This search looks for the biaxial strain in the (001) plane at which La (fcc) has a Fermi velocity of 4.52 ×10⁵ m/s, within 0.02 ×10⁵ m/s. Each run uses PBEsol in VASP. Runs are available only at -2, -1, 0, +1 and +2 %.

The first setting is 0 %. It gives 4.68 ×10⁵ m/s. This is above the target. A second run at -1 % is needed to see the trend. It gives 4.77 ×10⁵ m/s. A straight line through the last two results meets the target near +1.8 %. The run at +2 % gives 4.48 ×10⁵ m/s. The target lies between the results at 0 % and +2 %. The next run is at +1 %, between them. It gives 4.58 ×10⁵ m/s. The search ends without a match. The target of 4.52 ×10⁵ m/s falls between the results for +1 % and +2 %. These are adjacent settings. Neither is within the tolerance. +2 % comes closest, at 4.48 ×10⁵ m/s. Interpolating linearly gives about +1.6 %.

Below is a table of all runs from this description, listed in order of execution.

| strain (%) | mean Fermi velocity (×10⁵ m/s) |
|---|---|
| 0 | 4.68 |
| -1 | 4.77 |
| 2 | 4.48 |
| 1 | 4.58 |